### On the choice of biaxial strain in the (001) plane that gives HfC (rock salt) a desired volume per atom

Calculations with RPBE in SIESTA are used to determine the biaxial strain in the (001) plane at which HfC (rock salt) attains a volume per atom of 13.20 Å³, to within 0.03 Å³. Runs are possible at no settings other than -1, 0, +1 and +2 %, so the question can be answered only to within the spacing of this set.

A first calculation at 0 % yields 12.78 Å³. It is known that stretching a crystal usually gives it more volume. With the current value too low, this fixes the side on which the search must continue, and the run with +2 % returned 13.18 Å³. This lies within the tolerance, and the search ends here.